For GaIn3Te4 (I422), the band gap is to be brought to 0.29 eV within 0.01 eV by choosing the biaxial strain in the (001) plane. Runs use PBE in VASP. Calculations are limited to 0, +1.5, +3 and +4.5 %.

Starting at +1.5 %, the value comes out at 0.18 eV. Too low. The direction is not yet known, so a second run is made at 0 %. It gives 0.00 eV. On a linear estimate the target lies at about +2.4 %. The nearest setting that can be used is +3 %. It gives 0.24 eV. The last step went the right way but not far enough. Next is +4.5 %, which gives 0.29 eV. The result is within the tolerance. The search is complete after four runs.